Among 11 crystals of three elements, one with a longitudinal speed of sound of 3.079 km/s (tolerance 0.200 km/s) is sought. The longitudinal speed of sound is calculated candidate by candidate using PBEsol+D3(BJ) in GPAW. For each candidate, the mean atomic mass is known in advance:

\begin{tabular}{lrr}
\hline
candidate & structure & mean atomic mass (u) \\
\hline
Cd2SeS & P-4m2 & 83.96 \\
GaBP2 & P3m1 & 35.62 \\
Sr4Te3S & Pm-3m & 95.67 \\
Al2AsP & Pmn2\_1 & 39.96 \\
Zn4SeS3 & P-43m & 54.58 \\
ZnCd3Te4 & P-43m & 114.13 \\
Al3AsP2 & P3m1 & 36.30 \\
TlCuS2 & P-4m2 & 83.01 \\
Hg2SeS & P-4m2 & 128.05 \\
GaInN2 & P-4m2 & 53.14 \\
CsSnAs & P6\_3mc & 108.85 \\
\hline
\end{tabular}

In earlier results for crystals of three elements, those with a higher mean atomic mass have mostly had a lower longitudinal speed of sound. This trend, which holds for crystals of three elements, is used to guide the choice.

The search starts with GaInN2, which gives 6.339 km/s. The result exceeds the target, so a crystal with a higher mean atomic mass is needed. ZnCd3Te4, with 114.13 u, gives 3.401 km/s. The last two results, joined by a straight line, reach the target at a mean atomic mass of approximately 120.81 u. The next candidate is therefore Hg2SeS (128.05 u), giving 3.105 km/s. The search ends with Hg2SeS, whose value of 3.105 km/s meets the target of 3.079 km/s. In total, three runs were made.